We have 9 crystals that contain oxygen to choose from. We want one with a band gap of 3.452 eV, give or take 0.090 eV. Each candidate is calculated in turn with GAM in VASP. Before these calculations, the structures had been relaxed with PBEsol. We do not need to calculate the mean atomic mass. It is known for all candidates:

```json
[
  {"candidate": "MgZn3Ge2O8", "structure": "R-3m", "mean atomic mass (u)": 35},
  {"candidate": "Ca2Zr2S3O3", "structure": "Fmm2", "mean atomic mass (u)": 41},
  {"candidate": "MgZnGeO4", "structure": "Imma", "mean atomic mass (u)": 32},
  {"candidate": "Mg3ZnGe2O8", "structure": "R-3m", "mean atomic mass (u)": 29},
  {"candidate": "Zn2GeO4", "structure": "spinel", "mean atomic mass (u)": 38},
  {"candidate": "Ca2Hf2S3O3", "structure": "Fmm2", "mean atomic mass (u)": 58},
  {"candidate": "Ca2V2S3O3", "structure": "Fmm2", "mean atomic mass (u)": 33},
  {"candidate": "Ca2Ti2S3O3", "structure": "Fmm2", "mean atomic mass (u)": 32},
  {"candidate": "Mg2GeO4", "structure": "spinel", "mean atomic mass (u)": 26}
]
```

To choose, we use what earlier results show for crystals that contain oxygen. Those with a higher mean atomic mass mostly have a smaller band gap.

The first candidate is Ca2Zr2S3O3. Its band gap comes out as 1.552 eV.

The result is too low. We move to a lower mean atomic mass and take Mg2GeO4 (26 u). It gives 3.474 eV.

That is close enough to 3.452 eV. This crystal is the one we wanted.